### Locating the biaxial strain in the (0001) plane at which ZrTiMn2O6 (R3) reaches a target minimum direct gap

Target: a minimum direct gap of 1.370 eV for ZrTiMn2O6 (R3), within 0.008 eV. Variable: biaxial strain in the (0001) plane. Method: PBE in CP2K. The calculations use structures relaxed earlier with LDA. The available settings are limited to -1.5, -0.75, 0, +0.75 and +1.5 %.

Run 1 at +1.5 % yields 1.449 eV. Run one sat at the edge of the available settings and came out too high. With one side left to search, 0 % is next. Result: 1.370 eV. This is within tolerance. The search ends.